Tuning the strain normal to the plane of Fe3Co3Pt2 (P-4m2) by biaxial strain in the (001) plane

To find the biaxial strain in the (001) plane giving Fe3Co3Pt2 (P-4m2) a strain normal to the plane of -1.130 % (tolerance 0.100 %), a series of PET-OMat-S calculations was run in UPET. Runs are limited to -1, -0.5, +0.5 and +1 %.

Run 1 at -0.5 % gives 0.585 %. Given that the present value is too high and that a crystal that is stretched in a plane usually gets thinner across it, the appropriate next setting is +0.5 %. It gives -0.592 %. A straight line through the last two runs reaches the target at about +0.96 %. The nearest available setting is +1 %, which gives -1.193 %. This meets the target of -1.130 % within the tolerance, and the search stops here.